### Finding the pressure that gives B4AsP2N (Amm2) the right density

The question is which pressure gives B4AsP2N (Amm2) a density of 3.949 g/cm³, within a tolerance of 0.010 g/cm³. Each step is a calculation with AM05, carried out in VASP 6.6.1. Because runs can only be performed at 0, 4, 8 and 12 GPa, the question comes down to choosing among these settings.

A first calculation at 12 GPa yields 4.028 g/cm³. So far the result is too high. Physics offers a guide here: pressure raises the density. Following that hint, the next run uses 8 GPa and yields 3.953 g/cm³. This result is close enough to the target of 3.949 g/cm³, and the search stops.